## Locating a crystal with a given band gap among crystals that contain germanium

Which of 13 crystals that contain germanium has a band gap of 1.846 eV, to within 0.200 eV? The band gap is calculated for one candidate at a time, with LAK in VASP. Each crystal structure was first relaxed with PBE, and the calculations were then performed on the relaxed structures.

The table below lists the mean atomic mass of each candidate, which is already known.

```
candidate    structure  mean atomic mass (u)
TiSi2GeN4O2         P1                 26.47
TiGeO4          I4_1md                 30.75
Ge5Te3SeS         I4mm                 85.70
Mg4SiGeO8         P3m1                 23.28
Zr2GeO6           C222                 39.01
GeSn              R-3m                 95.67
TaSi3Ge4          Amm2                 69.47
Si3GeO8             P3                 23.74
GePb2SeS2         P3m1                105.02
ZnGeP2           I-42d                 49.99
PdPt3Ge4            Pm                122.77
TiGe3O8           C2/m                 32.81
ZrSi4GeN8          I-4                 27.73
```

Previous work on crystals that contain germanium shows that a higher mean atomic mass mostly comes with a smaller band gap, which gives us a sensible order in which to try the candidates.

For ZrSi4GeN8, the first candidate, the calculated band gap is 3.106 eV. Since the value is too high, we try ZnGeP2, whose mean atomic mass is higher at 49.99 u. The result is 1.831 eV. That matches the target of 1.846 eV within the tolerance, and the search is complete after two runs.